### Finding a crystal with a chosen density among crystals that contain nickel

Consider 12 crystals that contain nickel. Using PBE in VASP 6.6.1, we calculate the density candidate by candidate until one reaches 4.398 g/cm³ within 0.100 g/cm³. Each candidate is listed below together with its mean atomic mass, which is known beforehand.

| candidate | structure | mean atomic mass (u) |
|---|---|---|
| NiRu3Si4 | R3 | 59.28 |
| V2CoNiSi8 | R3m | 37.02 |
| Ti3NiPd2Ge3 | Amm2 | 70.34 |
| Sr2NiOsO6 | P4/mmm | 52.02 |
| NiPd2PtSi4 | Pm | 72.37 |
| In2Ni3Cu | P-6m2 | 78.21 |
| Mg2Ni2Sn | P4/mbm | 56.94 |
| AlNi6Ru | P4/mmm | 60.03 |
| MnFeNi4Pt2 | P-4m2 | 91.96 |
| Fe4Ni3 | R-3m | 57.07 |
| Cs2TlNiF6 | Fm-3m | 64.29 |
| NiAgP | Pnma | 65.85 |

Earlier results give a useful hint here. For crystals that contain nickel, a higher mean atomic mass mostly goes together with a higher density, so we can use the mean atomic mass of each candidate to guide the choice.

The search opens with Sr2NiOsO6, whose density is 7.004 g/cm³.

We are above the target and therefore move to a lower mean atomic mass. For V2CoNiSi8, at 37.02 u, we find 4.361 g/cm³.

This crystal is therefore the one we were looking for.